### Screening crystals of space group P-6m2 for a target density

The question is which of 11 crystals of space group P-6m2 reaches a density of 5.042 g/cm³, within 0.300 g/cm³. Each candidate is calculated in turn, with SevenNet-l3i5 in SevenNet. Known mean atomic mass of the candidates:

| candidate | mean atomic mass (u) |
|---|---|
| Mn2BiSb | 110.2 |
| FeNi2Pt | 92.1 |
| Ta2Nb3N5 | 71.1 |
| La2HSe2F | 76.0 |
| Al2CdSnO6 | 38.1 |
| ZrReB4 | 53.4 |
| Na4CaCS | 25.2 |
| Al3Cu3Ag2 | 60.9 |
| Al2SbAs | 62.7 |
| ScHf4AlN2 | 101.7 |
| NbWC2 | 75.2 |

Earlier data on crystals of space group P-6m2: mean atomic mass and density mostly rise together. So a higher mean atomic mass points to a higher density. This guides the selection.

First candidate: Ta2Nb3N5. Its density comes out at 10.687 g/cm³. The result is too high. Next is a crystal with a lower mean atomic mass: Na4CaCS, with 25.2 u. It gives 1.935 g/cm³. A straight line through the last two results puts the target at a mean atomic mass of about 41.5 u. Closest among those left is Al2CdSnO6 (38.1 u), which gives 4.993 g/cm³. The result is within the tolerance. This crystal is the answer. The search took three runs.